Which of 14 crystals of space group Imm2 has a formation energy of −1.430 eV/atom, within 0.050 eV/atom? The formation energy is calculated for one candidate at a time, with MACE-MPA-0 in MACE.

For each candidate, the mean nearest-neighbour distance has already been calculated. These values are collected in the following table.

| candidate | mean nearest-neighbour distance (Å) |
|---|---|
| ZrSiGeSnO8 | 1.880 |
| Al2Ga2InSb5 | 2.705 |
| ZrTiVN3 | 2.119 |
| MnCrSe2 | 2.668 |
| ZnCd3O4 | 2.177 |
| BaRu2PbO6 | 2.142 |
| Hf2GeC | 2.324 |
| Hf2Ti2NbC5 | 2.222 |
| TaVP2 | 2.424 |
| SrAl2Ga2 | 2.768 |
| TaNb3N4 | 2.204 |
| Hg3Te2Se | 2.779 |
| Ga3SbP2 | 2.428 |
| Al3SbP2 | 2.423 |

Earlier results for crystals of space group Imm2 show that those with a larger mean nearest-neighbour distance mostly have a higher formation energy. This guides the choice of the next candidate.

We begin with SrAl2Ga2, which gives −0.337 eV/atom. The result exceeds the target. The next candidate therefore has a smaller mean nearest-neighbour distance: Hf2GeC (2.324 Å), which gives −0.175 eV/atom. The result for Hf2GeC moved away from the target, against the rule of thumb, so the mean nearest-neighbour distance is not all that counts. The search continues. Since the value lies above the target, ZrSiGeSnO8 follows, with its smaller mean nearest-neighbour distance of 1.880 Å. It yields −2.342 eV/atom. A linear estimate from the last two results suggests a mean nearest-neighbour distance of about 2.067 Å. The closest remaining candidate is ZrTiVN3, at 2.119 Å, which yields −1.465 eV/atom. The result falls within the tolerance, and the search among the crystals stops here after four runs.